LiCd2Ge (F-43m): pressure required for a target mean nearest-neighbour distance

The question is at which pressure the mean nearest-neighbour distance of LiCd2Ge (F-43m) reaches 2.86 Å, within 0.01 Å. Calculations with r2SCAN+D3(BJ) in GPAW answer it. Calculations are available only at 0, 1.5, 3 and 4.5 GPa.

A first calculation at 1.5 GPa gives 2.88 Å.

Since pressure usually brings the atoms closer together and the present value is too high, 3 GPa is the natural next setting. It yields 2.86 Å.

The search ends at 3 GPa, whose value of 2.86 Å meets the target, after two runs.